The aim is to find, among 11 crystals that contain oxygen, one with a mean nearest-neighbour distance of 1.7897 Å to within 0.0100 Å. Candidates are calculated one after another using PBEsol in VASP 6.6.1.

Each candidate's mean atomic mass, known beforehand, is given in the following table.

| candidate | mean atomic mass (u) |
|---|---|
| KScHf2O6 (Amm2) | 53.7 |
| La2ScBiO6 (Fm-3m) | 62.8 |
| CoNiSb2O6 (P4mm) | 45.7 |
| La2ScAlO6 (P4/mmm) | 44.6 |
| Hf8B3NO4 (R-3m) | 96.1 |
| Sr3LaTa3O12 (R3m) | 59.8 |
| HfSnO4 (P2_1/c) | 60.2 |
| CuO (P4_2/mmc) | 39.8 |
| Gd2AlGaO6 (Cm) | 50.7 |
| K2CO3 (P6_3/mmc) | 23.0 |
| LuCuO3 (cubic perovskite) | 57.3 |

For crystals that contain oxygen, earlier results indicate that the mean nearest-neighbour distance is mostly larger where the mean atomic mass is higher. This trend guides the choice.

For the first candidate, HfSnO4, the mean nearest-neighbour distance comes out as 2.0649 Å. A lower mean atomic mass is needed after this high result, and K2CO3, at 23.0 u, is calculated next, giving 1.7860 Å. In total two runs were needed to find the crystal that was looked for.